At which biaxial strain in the (001) plane does the band gap of Zr3HfO8 (P1) reach 5.82 eV, within 0.01 eV? Calculations with HSE06@PBE in GPAW answer this. All crystal structures had been relaxed with r2SCAN before these calculations. At settings other than -0.75, 0, +0.75 and +1.5 %, no runs can be done.

At 0 %, the first run gives 5.88 eV. With the value above target and no direction yet known, a run at +1.5 % follows and yields 5.75 eV. Drawing a straight line through the last two points puts the target near +0.69 %, so +0.75 % comes next and gives 5.82 eV. This falls within the tolerance, so the search for 5.82 eV ends with three runs.